The aim was to find, among 15 films that contain yttrium, a crystal whose surface energy equals 0.55 J/m² to within 0.10 J/m². Each candidate was calculated in turn using PET-OMAD-S in UPET.

Prior calculations have established the mean nearest-neighbour distance of all the candidates, and we summarise them as follows.

```
candidate       crystal structure    film  mean nearest-neighbour distance (Å)
YTaO4(010)                   P2/c  11.1 Å                                1.957
YCu2Si2(100)               I4/mmm   5.9 Å                                2.439
YSc2N3(110)                I4/mmm   6.9 Å                                2.206
YB12(001)                   Fm-3m   7.5 Å                                1.751
YAlInN3(11-20)               P3m1   4.8 Å                                2.086
YScInN3(110)                 I4mm   7.0 Å                                2.234
LuYBiAs(11-20)                R3m   4.2 Å                                2.773
YSc(11-20)                WC type  10.3 Å                                3.231
YTaC2(10-10)                 R-3m   5.6 Å                                2.110
YSe(001)                rock salt  11.4 Å                                2.799
Y2SeO2(11-20)               P-3m1   7.7 Å                                2.302
YCoO3(11-20)                 R-3c   5.3 Å                                1.933
YPtSb(110)           half-Heusler  13.9 Å                                2.758
YTeF(11-20)                  R-3m   6.1 Å                                2.549
YCuAsP(100)                P4/nmm   7.6 Å                                2.468
```

In previous work on films that contain yttrium, crystals with a larger mean nearest-neighbour distance were found for the most part to have a lower surface energy. This observation informed the order in which candidates were examined. We began with LuYBiAs(11-20), for which the surface energy was calculated to be 0.85 J/m². To lower the value, a candidate with a larger mean nearest-neighbour distance was selected. YSe(001), with 2.799 Å, gave 0.49 J/m². As the value lies within the tolerance, this is the crystal sought, found after two runs.